**Worked example: choosing from crystals that contain chlorine by maximum zone-centre phonon frequency without LO shift**

Worked exercise: from a list of 10 crystals that contain chlorine, identify one with a maximum zone-centre phonon frequency without LO shift of 134.5 cm⁻¹, give or take 20.0 cm⁻¹. The calculations use PET-MAD-S 1.6 in UPET and are done one by one.

The mean atomic mass of each candidate is already known and is given in the table below.

```json
[
  {"candidate": "Ta2Cl", "structure": "C2/m", "mean atomic mass (u)": 132},
  {"candidate": "Cd2PCl", "structure": "P3m1", "mean atomic mass (u)": 73},
  {"candidate": "K4TaGaCl12", "structure": "R-3m", "mean atomic mass (u)": 46},
  {"candidate": "MgCuNCl", "structure": "I-4m2", "mean atomic mass (u)": 34},
  {"candidate": "ZrBN2Cl", "structure": "I-4m2", "mean atomic mass (u)": 33},
  {"candidate": "CaHgCl3", "structure": "R3c", "mean atomic mass (u)": 69},
  {"candidate": "Cs4PCl", "structure": "P-6m2", "mean atomic mass (u)": 100},
  {"candidate": "K3BiSbCl9", "structure": "P3m1", "mean atomic mass (u)": 55},
  {"candidate": "Ag4Br3Cl", "structure": "Pm-3m", "mean atomic mass (u)": 88},
  {"candidate": "Ga2AsCl", "structure": "Pmn2_1", "mean atomic mass (u)": 62}
]
```

We are guided by earlier results for crystals that contain chlorine: within this group, a higher mean atomic mass mostly goes with a lower maximum zone-centre phonon frequency without LO shift.

We begin with K4TaGaCl12, and its maximum zone-centre phonon frequency without LO shift is found to be 373.5 cm⁻¹.

The result is above the target. The next candidate should have a higher mean atomic mass, and Ga2AsCl, at 62 u, gives 296.9 cm⁻¹.

A straight line through the last two results puts the target at a mean atomic mass of about 96 u. Of the candidates left, Cs4PCl (100 u) comes nearest, and it gives 147.6 cm⁻¹.

This is the crystal we were looking for, so the search ends here.